### Screening crystals of space group Cm that contain sulfur for a wanted formation energy

The question is which of 11 crystals of space group Cm that contain sulfur reaches a formation energy of -0.788 eV/atom, to within 0.030 eV/atom. Each candidate is calculated in turn using PBE in CP2K 2026.2.

For each candidate, the volume per atom was already available from earlier calculations:

| candidate | volume per atom (Å³) |
|---|---|
| TiSnSe2S2 | 24.58 |
| Hg2SeS | 29.12 |
| Ge2Sb2S5 | 25.59 |
| Cd2SeS | 28.08 |
| Zn2SeS | 22.00 |
| Cd5PbTeSe2S3 | 30.67 |
| Pb6TeSe3S2 | 31.59 |
| Zn8TeSeS6 | 21.76 |
| TaNbW2S7O | 18.61 |
| Ag2As2Te3S3 | 31.30 |
| TiSiSN2 | 14.59 |

For crystals of space group Cm that contain sulfur, earlier results show that a larger volume per atom mostly goes with a higher formation energy, and the choice of candidates followed this trend.

We start with Cd2SeS, which gives a formation energy of -0.658 eV/atom.

Too high, so a crystal with a smaller volume per atom is tried: Ge2Sb2S5, at 25.59 Å³, which gives -0.200 eV/atom.

The result of Ge2Sb2S5 goes against the rule of thumb and lies further from the target, so the volume per atom does not explain everything. The search continues. Since the value is too high, the next candidate is TiSiSN2, with a smaller volume per atom of 14.59 Å³. Its result is -1.077 eV/atom.

A straight line through the last two results suggests a volume per atom near 18.21 Å³. Of those remaining, TaNbW2S7O (18.61 Å³) is closest, and it gives -0.862 eV/atom.

A straight line through the last two results puts the target at a volume per atom of about 19.99 Å³. Of the remaining candidates, Zn8TeSeS6 comes nearest (21.76 Å³), and it gives -0.774 eV/atom.

The result matches the target of -0.788 eV/atom within the tolerance, so this crystal is the one sought.